### Setting the minimum direct gap of Zr3HfO8 (Pmm2) by biaxial strain in the (001) plane

We want the biaxial strain in the (001) plane at which Zr3HfO8 (Pmm2) has a minimum direct gap of 4.39 eV, give or take 0.01 eV. I used PBEsol in VASP to find it. I can only run it at -3, -2, -1 and 0 %.

At 0 %, the first result is 4.19 eV. My first run sat at the very end of the available settings. Its value came out too low. So the search can only move in one direction. I ran -1 % next. The result is 4.26 eV. From the last two runs, a linear estimate gives about -2.9 %. The closest available choice is -3 %. The result there is 4.39 eV. That is close enough to the target of 4.39 eV, and I stopped there.